### A search over the share of O replaced by Br for a given lattice parameter a of TaWO4 (Cmmm)

The exercise asked at which share of O replaced by Br the lattice parameter a of TaWO4 (Cmmm) reached 7.03 Å, within 0.06 Å. Calculations with PBEsol in VASP 6.6.1 were used to answer it. Runs could be carried out only at 0, 6.25, 12.5 and 25 %, so the search was restricted to these settings.

Starting at 6.25 %, we found 7.22 Å. The value was too high. Since one run could not tell us the direction, we tried 25 % next and obtained 8.26 Å. Drawing a straight line through the last two results, we estimated the target at about 2.8 %. We ran at 0 %, the nearest available setting, and obtained 7.00 Å. This fell within the tolerance, so the search was complete after three runs.